Which of 11 crystals of space group Pm had a bulk modulus of 93.7 GPa, within 7.0 GPa? To find out, we calculated the bulk modulus of one candidate at a time, using MACE-MPA-0 in MACE. The following table shows the volume per atom for each candidate, taken from earlier calculations.

| candidate | volume per atom (Å³) |
|---|---|
| CoIr5Si2Ge | 13.729 |
| Al2InP2N | 18.384 |
| PdPt3SiGe3 | 16.294 |
| ZrHfSiGe | 17.934 |
| ZrTi3Si2Ge2 | 16.147 |
| SiGeSn2 | 28.185 |
| Sc4GaIn3N8 | 11.860 |
| Ta2Nb4C3N3 | 11.305 |
| NiPd3Si2Ge2 | 14.884 |
| Si2PbN4 | 12.342 |
| MgMn2CdO4 | 14.320 |

Among crystals of space group Pm, a larger volume per atom had mostly gone together with a lower bulk modulus in earlier results. This pattern helped us decide which candidate to try.

We began with ZrTi3Si2Ge2 and obtained a bulk modulus of 150.1 GPa. The result was above the target. We therefore picked Al2InP2N, with a larger volume per atom of 18.384 Å³, and got 92.2 GPa. This was the crystal we had been looking for, so the search stopped here.